### Which of the films that contain nitrogen has the ionisation energy we need

To find which of 13 films that contain nitrogen has an ionisation energy within 0.100 eV of 6.400 eV, I calculated the candidates in turn with PBEsol, using VASP.

I already had the mean nearest-neighbour distance of every candidate from previous calculations, listed below.

\begin{tabular}{lrrr}
\hline
candidate & crystal structure & film & mean nearest-neighbour distance (Å) \\
\hline
YSc4N5(100) & I4/m & 3.6 Å & 2.09 \\
Sr3GaN3(0001) & P6\_3/m & 10.7 Å & 2.18 \\
ScN(001) & rock salt & 4.5 Å & 2.12 \\
GaInAsN(11-20) & P3m1 & 5.6 Å & 2.07 \\
NaSnN(11-20) & P6\_3mc & 8.3 Å & 2.19 \\
GaNO4(100) & I-4 & 9.1 Å & 1.43 \\
Al3SbPN(010) & Cm & 5.4 Å & 2.09 \\
Ga2PN(11-20) & R3m & 5.3 Å & 2.01 \\
Ga3AsPN(010) & Cm & 5.5 Å & 2.08 \\
Sr4MgZnN4(100) & Cmmm & 5.4 Å & 2.15 \\
CdGeN2(11-20) & P3m1 & 9.9 Å & 1.91 \\
NbNO(001) & P2\_1/c & 10.2 Å & 1.95 \\
AlGaAsN(11-20) & R3m & 7.1 Å & 2.01 \\
\hline
\end{tabular}

The choice was guided by earlier results on films that contain nitrogen: those with a larger mean nearest-neighbour distance mostly have a lower ionisation energy.

For AlGaAsN(11-20), my first calculation, I got 4.987 eV. Too low. Next I took CdGeN2(11-20), whose mean nearest-neighbour distance is smaller (1.91 Å), and got 4.992 eV. As the last result was too low, the search moved to a smaller mean nearest-neighbour distance and took GaNO4(100) (1.43 Å), giving 7.693 eV. I've now made three runs in total and found no crystal that fits. Given the rule I followed in choosing candidates, the results point to a mean nearest-neighbour distance somewhere from 1.43 Å to 1.91 Å, yet no remaining candidate sits in that interval. GaNO4(100) came nearest, with 7.693 eV.